Strain along [1-100] under uniaxial stress as a means of setting the volume per atom of SiC (R3m)

The following runs, performed with PBEsol in VASP, seek the strain along [1-100] under uniaxial stress that brings the volume per atom of SiC (R3m) to 10.35 Å³, with a tolerance of 0.01 Å³. Calculations are available only at the following settings: -1, 0, +1 and +2 %.

Starting at +1 %, the value obtained is 10.42 Å³. So far the result is too high. It is known that stretching a crystal usually gives it more volume. The search therefore moves to -1 %, which yields 10.28 Å³. A straight line through the last two runs reaches the target at about 0.0 %. The nearest available setting is 0 %, which gives 10.35 Å³. The deviation from the target is within the tolerance, and the search stops here.